The question is which biaxial strain in the (0001) plane brings the density of WMo2N3 (P6_3/mmc) to 12.139 g/cm³, within 0.020 g/cm³. Calculations with PBEsol in VASP 6.6.1 answer it. The set of possible settings is limited to -2.4, -1.6, -0.8 and 0 %.

The first run, at 0 %, gives 11.726 g/cm³. The value so far is too low. It is known that stretching a crystal usually lowers its density. This points to -0.8 %. The run there gave 11.859 g/cm³. A straight line through the last two results points to roughly -2.48 %. The next run uses -2.4 %, the nearest setting. It yields 12.132 g/cm³. This is within the tolerance. The search ends.